Worked example: the biaxial strain in the (100) plane at which ZnAlInTe2S2 (C2) reaches a given volume per atom

Worked exercise: using PET-OMat-S in UPET, determine the biaxial strain in the (100) plane for which the volume per atom of ZnAlInTe2S2 (C2) equals 28.192 Å³ to within 0.050 Å³. We are restricted to the settings -1.6, -0.8, 0, +0.8 and +1.6 %, since runs are possible at these and at no others.

The first run, at +0.8 %, gives 28.663 Å³. It is known that stretching a crystal usually gives it more volume. With the present result too high, that points us towards -0.8 %, and the calculation there gives 28.196 Å³. This meets the target of 28.192 Å³ within the tolerance, and the search ends after two runs.